**Candidates from crystals of space group P3m1 that contain tellurium with a prescribed transverse speed of sound**

We sought, among 9 crystals of space group P3m1 that contain tellurium, a crystal with a transverse speed of sound of 1.59 km/s, within 0.04 km/s. The transverse speed of sound was calculated for one candidate at a time with MACE-MPA-0 in MACE.

Earlier calculations provide the volume per atom for every candidate. These values are collected in the following table.

| candidate | volume per atom (Å³) |
|---|---|
| Zn3TeSeS | 24.5 |
| Mg3Te2Se | 31.8 |
| ZnCoTe2 | 26.8 |
| ZnCd2Te3 | 34.4 |
| Mg8Hg4TeSe4S7 | 26.6 |
| Hg2TeSe | 34.1 |
| Cd2TeSe | 33.5 |
| Zn6TeS5 | 21.6 |
| Mg8TeSe3S4 | 26.0 |

Previous results for crystals of space group P3m1 that contain tellurium show a general tendency for the transverse speed of sound to be lower when the volume per atom is larger, and candidates were chosen with this in mind.

Starting with Zn3TeSeS, the calculated transverse speed of sound is 2.14 km/s. The value lies above the target. The next candidate, Mg3Te2Se, has a larger volume per atom of 31.8 Å³ and yields 1.97 km/s. Since the result is too high, a candidate with a larger volume per atom was selected, namely ZnCd2Te3 (34.4 Å³), which gives 1.59 km/s. Its value matches the target of 1.59 km/s within the tolerance, so this is the crystal being looked for.